## Tuning the in-plane stress of TiNbO4 (Pnc2) by biaxial strain in the (010) plane

This search looks for the biaxial strain in the (010) plane that gives TiNbO4 (Pnc2) an in-plane stress of 0.9 GPa, with a tolerance of 0.2 GPa. All runs use MACE-MPA-0 in MACE. Runs are available only at -1, -0.5, +0.5 and +1 %.

Starting at -0.5 % gives a value of -1.0 GPa.

So far the value was too low. The next setting, +1 %, lies on the side indicated by the fact that more stretching needs more tensile stress. Its result was 2.0 GPa.

A linear estimate from the last two results puts the target near +0.45 %. The closest setting is +0.5 %, which gives 1.0 GPa.

The value is close enough to the target, so no further run is needed. The search took three runs.